# Search over biaxial strain in the (001) plane for a target band gap of SiGe3 (P-4m2)

At which biaxial strain in the (001) plane does SiGe3 (P-4m2) reach a band gap of 0.955 eV, within 0.008 eV? This is determined by calculations with HSE06 in VASP 6.6.1. The calculations use structures previously relaxed with PBEsol. The data set contains runs at -3, -2, -1 and 0 % and at no other settings.

Run 1: 0 %, result 0.972 eV. The search started at an end of the setting range. That run gave a value above the target, so the remaining candidates all lie on one side of it. −1 % is next and gives 0.952 eV. This is within the tolerance, and the search ends. Interpolating between the calculated points gives about −0.85 % for exactly 0.955 eV.